Screening films with (11-20) faces by electron affinity

Which of 10 films with (11-20) faces has an electron affinity of 3.96 eV, within 0.06 eV? The electron affinity is calculated with PBEsol in Quantum ESPRESSO, one candidate at a time.

For every candidate, earlier calculations provide the band gap, listed below.

```
candidate           crystal structure   film  band gap (eV)
AlAuO2(11-20)                    R-3m  8.7 Å          0.680
AlGaAsN(11-20)                   P3m1  3.6 Å          2.250
TlBiS2(11-20)                    R-3m  4.1 Å          1.851
AlGa2InSb4(11-20)                P3m1  6.6 Å          0.466
GaCuS2(11-20)                    P3m1  5.6 Å          0.879
VGaC2(11-20)                   P6_3mc  8.2 Å          0.388
InCuSe2(11-20)                    R3m  8.2 Å          0.318
Zn5SeS4(11-20)                    R3m  7.7 Å          2.437
Al2CO(11-20)                    P-6m2  6.9 Å          2.290
Ga3In2SbAs4(11-20)                R3m  8.4 Å          0.923
```

In earlier results for films with (11-20) faces, a smaller electron affinity mostly came with a larger band gap, so the band gap serves as a guide. For the first candidate, TlBiS2(11-20), the calculated electron affinity is 3.12 eV. That is too low, so a crystal with a smaller band gap is next: AlGa2InSb4(11-20), whose band gap is 0.466 eV. It gives 4.50 eV. Joining the last two results with a straight line suggests a band gap near 1.008 eV. Among those left, Ga3In2SbAs4(11-20) is nearest with 0.923 eV. It comes out at 3.95 eV. After three runs, the answer is Ga3In2SbAs4(11-20), whose result of 3.95 eV meets the target of 3.96 eV.